# Finding a crystal with a given formation energy among crystals of space group P-62c

Which of 9 crystals of space group P-62c has a formation energy of −1.3330 eV/atom, to within 0.1000 eV/atom? Calculations with r2SCAN in the unnamed code, one candidate at a time, answer this. Earlier calculations give the following mean nearest-neighbour distances for the candidates.

| candidate | mean nearest-neighbour distance (Å) |
|---|---|
| SrBe3O4 | 1.6962 |
| CaBe3O4 | 1.6761 |
| BaInBO3F2 | 1.8394 |
| BaBe3O4 | 1.7292 |
| HfTi2Te3 | 2.8214 |
| Mo3AsP2 | 2.4690 |
| BaSrH3Se6N | 1.9025 |
| Mo3As2P | 2.5098 |
| Ta2NbN3 | 2.0790 |

For crystals of space group P-62c, previous results suggest that the formation energy is usually higher when the mean nearest-neighbour distance is larger. This steers the search.

Starting with SrBe3O4, the result is −2.9911 eV/atom.

This is below the target, so we move to a crystal with a larger mean nearest-neighbour distance, namely Ta2NbN3 (2.0790 Å), which gives −1.3500 eV/atom.

This crystal is the one sought, which ends the search after two runs.